### Finding the thickness of a film with (010) faces that gives CsCN (Amm2) a chosen electron affinity

For CsCN (Amm2), the question is which thickness of a film with (010) faces gives an electron affinity of 0.951 eV within 0.010 eV. It is answered with r2SCAN calculations, run in the unnamed code. Runs are possible at 8.6, 11.5, 14.4 and 17.2 Å, and not at any setting in between.

A first run is made at 14.4 Å. It gives 1.164 eV. The value is too high, but one run alone does not show the direction. A run at 11.5 Å follows and gives 1.080 eV.

That step was in the right direction but too small, and the next run is at 8.6 Å. It yields 0.952 eV. The target, 0.951 eV, is reached within the tolerance, so the search ends.